In this part we want to find the shear strain between [1-100] and [0001] at which the minimum direct gap of LiNbO3 (R3c) reaches 3.267 eV, within 0.010 eV. To answer this we ran calculations with PBE in SIESTA. Only the settings 0, +2.25, +4.5 and +6.75 % were possible for the runs.

The run at +2.25 % comes out at 3.364 eV.

The result is too high. With only one point the direction is unclear, so we checked +4.5 % as well: 3.297 eV.

Since the last step helped but did not reach the target, we continued to +6.75 %, which gives 3.261 eV.

We stopped here, since this result is within the tolerance. In total the search took three runs.